Our task is to find the strain along [010] under uniaxial stress at which BaCaHf2O6 (Pm) has a band gap of 3.394 eV, within 0.005 eV. Calculations with PBEsol, run in VASP, will answer it. We can carry out runs at 0, +0.75, +1.5 and +2.25 % and at no other settings.

At 0 %, the starting point, the result is 3.421 eV. Starting at an end of the range gave a value that was too high. That leaves a single direction to search in, and the next choice is +0.75 %. It yields 3.397 eV. The search is finished, since this value is close enough to 3.394 eV. It took two runs.